Target mean nearest-neighbour distance for FeNi (WC type): search over strain along [1-100] under uniaxial stress

At which strain along [1-100] under uniaxial stress does the mean nearest-neighbour distance of FeNi (WC type) reach 2.434 Å, within 0.002 Å? Calculations with PBEsol in VASP answer this. Runs are possible only at -2.4, -1.6, -0.8 and 0 %.

A first run at 0 % yields 2.468 Å.

So far the value is too high. Given that stretching a crystal usually moves its atoms apart, -1.6 % is run next and produces 2.445 Å.

A straight line through the last two runs reaches the target at about -2.37 %. The nearest available setting, -2.4 %, gives 2.434 Å.

The result lies within the tolerance of the target, and the search stops after three runs.